**Screening of films with (11-20) faces for a target surface energy**

Calculations with SevenNet-l3i5+D3(BJ) in SevenNet 0.13.0 are performed on one candidate at a time to find which of 9 films with (11-20) faces has a surface energy of 0.73 J/m², within 0.03 J/m². The mean nearest-neighbour distance of each candidate, known from earlier calculations, is listed in the following table.

\begin{tabular}{lrrr}
\hline
candidate & crystal structure & film & mean nearest-neighbour distance (Å) \\
\hline
MgGeN2(11-20) & P3m1 & 8.0 Å & 1.8715 \\
AlInCdO4(11-20) & R3m & 5.0 Å & 1.9574 \\
MgZnSe2(11-20) & R3m & 10.2 Å & 2.4557 \\
Zn4Se3S(11-20) & R3m & 5.9 Å & 2.3656 \\
LiTaO3(11-20) & R3c & 5.1 Å & 1.8800 \\
MgCdSeS(11-20) & R3m & 6.3 Å & 2.4487 \\
GaAlAs2(11-20) & P3m1 & 6.0 Å & 2.4417 \\
WN2(11-20) & P-6m2 & 5.8 Å & 1.5779 \\
CuScO2(11-20) & P6\_3/mmc & 4.8 Å & 1.8830 \\
\hline
\end{tabular}

For films with (11-20) faces, it is known from earlier results that the surface energy is mostly lower where the mean nearest-neighbour distance is larger. This relation served as a guide in the search.

1. The first candidate is WN2(11-20), for which a surface energy of 2.88 J/m² is obtained.
2. To lower the result, a crystal with a larger mean nearest-neighbour distance is selected: MgCdSeS(11-20) (2.4487 Å). Its calculation yields 0.64 J/m².
3. The last two results, joined by a straight line, indicate a mean nearest-neighbour distance of approximately 2.4137 Å. The candidate closest to this, GaAlAs2(11-20) (2.4417 Å), gives 0.84 J/m².

No further crystal was identified. From the results obtained so far and the rule used to guide the search, the desired crystal is expected to have a mean nearest-neighbour distance between 2.4417 Å and 2.4487 Å, yet none of the remaining candidates falls in this interval. The closest value was found for MgCdSeS(11-20), at 0.64 J/m².